The task is to pick, from 13 films with (010) faces that contain tin, a crystal whose surface energy is 0.788 J/m², within 0.060 J/m². The surface energy is computed with PET-OMat-S in UPET, one candidate after another.

The table below lists the mean nearest-neighbour distance of each candidate, as known from earlier calculations.

| candidate | crystal structure | film | mean nearest-neighbour distance (Å) |
|---|---|---|---|
| GeSnN2(010) | Ima2 | 7.7 Å | 1.925 |
| Y2AlSi2Sn(010) | C2/m | 4.2 Å | 2.694 |
| Ca2GaSn(010) | Amm2 | 9.1 Å | 2.951 |
| Si2GeSn(010) | Cm | 5.1 Å | 2.570 |
| PdSn(010) | Pnma | 3.9 Å | 2.698 |
| Si3Ge3SnC(010) | Cm | 3.8 Å | 2.137 |
| SiGeSnN4(010) | P2_1/m | 4.7 Å | 1.778 |
| CuAg3Sn2(010) | Immm | 4.2 Å | 2.691 |
| Cu2SnS3(010) | Cc | 17.1 Å | 2.313 |
| Si6Ge2SnC3(010) | Cm | 16.2 Å | 2.041 |
| HfSnO4(010) | Cmmm | 10.2 Å | 2.036 |
| Nb2VSn(010) | Ama2 | 3.7 Å | 2.530 |
| GeSnSb2Te5(010) | Cm | 12.4 Å | 2.858 |

In films with (010) faces that contain tin, the mean nearest-neighbour distance and surface energy have tended to move in opposite directions in earlier results: a larger mean nearest-neighbour distance mostly means a lower surface energy. That guides the search.

For the first calculation I took Nb2VSn(010). The result is 1.909 J/m². Too high, so the next choice is GeSnSb2Te5(010), whose mean nearest-neighbour distance is larger at 2.858 Å. The result is 0.077 J/m². Drawing a straight line through the last two points, the target corresponds to a mean nearest-neighbour distance near 2.731 Å. The nearest remaining crystal is PdSn(010) (2.698 Å), which gives 0.804 J/m². With this result the crystal counts as a match for 0.788 J/m², and no further candidates need to be checked.